You want to know which of 9 crystals that contain silicon comes to a band gap of 2.929 eV, give or take 0.200 eV. I work through them one at a time with PBEsol in FLEUR. The structures come from an earlier relaxation with HSE06, not with the method used here. I start from the known mean atomic mass of the candidates, listed here.

| candidate | structure | mean atomic mass (u) |
|---|---|---|
| SiC | wurtzite | 20.0 |
| MgSiSbAs | I2_12_12_1 | 62.3 |
| SiO2 | P4_12_12 | 20.0 |
| MgZnSi2Sb2As2 | C2 | 67.4 |
| Cu4SiGeS6 | P1 | 45.6 |
| Zr2HfSiC4 | P3m1 | 54.6 |
| SrSiO3 | cubic perovskite | 32.7 |
| SiGe2SnO8 | Immm | 35.0 |
| SiO2 | I4_1/amd | 20.0 |

Earlier results for crystals that contain silicon show that those with a higher mean atomic mass mostly have a smaller band gap, and I use that to guide the choice.

First comes SiO2 (I4_1/amd). Its band gap is 6.327 eV. The value is too high. Next is Cu4SiGeS6, with a higher mean atomic mass of 45.6 u, and it gives 0.606 eV. From the last two results, a straight line gives about 35.2 u for the mean atomic mass. I take SiGe2SnO8 (35.0 u), the nearest candidate left, and get 2.191 eV. Going by a straight line through the last two results, the target lies near a mean atomic mass of 30.1 u. The closest remaining candidate is SrSiO3, at 32.7 u, which gives 2.963 eV. This meets the target 2.929 eV within the tolerance, and the search ends with this crystal.